A lattice parameter b of 13.090 Å, within 0.020 Å, was sought for WSnO5 (Pmm2) by varying the pressure. All runs were performed with PBEsol in SIESTA 5.4.2. Results can be obtained at 0, 4, 8 and 12 GPa, and at no other settings.

The first run, at 0 GPa, gave 13.552 Å. The result up to this point was too high. This, together with the fact that pressure usually shortens the lattice parameters, led to 4 GPa being calculated next, and 13.392 Å was obtained. A linear estimate from the last two runs places the target near 11.5 GPa. The run was made at 12 GPa, the closest setting available, and gave 13.082 Å. As this falls within the tolerance, no further settings were examined.